Target: a mean nearest-neighbour distance of 2.5644 Å ± 0.0030 Å for ZnTe (wurtzite). The setting varied is pressure, and each run is a PBEsol calculation in VASP 6.6.1. The available settings are limited to 0, 1.5, 3 and 4.5 GPa.

The search begins at 0 GPa, which yields 2.6269 Å. The current value is too high, and pressure usually brings the atoms closer together. The search therefore continued with 3 GPa, which produced 2.5815 Å. Drawing a straight line through the last two results puts the target near 4.1 GPa. At 4.5 GPa, the nearest setting available, the value is 2.5624 Å. This meets the target within the tolerance, and the search finished after three runs.